A crystal with a chosen minimum direct gap among crystals that contain carbon

Using PBE+D3(BJ) in VASP, we calculate the minimum direct gap of 10 crystals that contain carbon one after another until one reaches 0.5 eV within 0.1 eV.

Earlier calculations report the formation energy of all candidates, and the table below summarises these values.

```
candidate  structure  formation energy (eV/atom)
Li2Be2SeC       P4mm                       -0.36
TaBiC2           R3m                        0.71
Si4GeC7          P-6                        0.41
Si4SnC7          P-6                        0.46
As2CO5          Imm2                       -0.90
Sc2CO5          Imm2                       -2.50
Ge2CO2         I-4m2                       -0.71
Si4PbC7          P-6                        0.56
LiH3CO3       Pna2_1                       -1.28
SiPbCS           R3m                        0.40
```

In earlier results for crystals that contain carbon, the minimum direct gap is mostly smaller where the formation energy is higher. This guides which candidate we examine next.

Starting with Si4GeC7, we find a minimum direct gap of 0.3 eV. The value falls short of the target, and we choose SiPbCS, whose formation energy is lower at 0.40 eV/atom. It gives 0.5 eV. This crystal therefore matches the target of 0.5 eV, and the search stops after two runs.